The aim is a density of 5.89 g/cm³ (tolerance 0.01 g/cm³) for Zr3TiO8 (I4/mmm), to be reached by adjusting the pressure. All runs are carried out with the unnamed plane-wave code at the PBE level. Only the settings 0, 2, 4 and 6 GPa can be used for runs.

A first calculation is made at 2 GPa, with the result 5.84 g/cm³. Because pressure raises the density, a value that is too low indicates on which side the search should continue. Accordingly, 6 GPa is tried next, and 5.93 g/cm³ is obtained. From a straight line through the two latest points, the target is expected at about 4.2 GPa. A run at 4 GPa, the nearest possible setting, gives 5.89 g/cm³. The tolerance is met, and no further runs are needed. In all, three runs were made.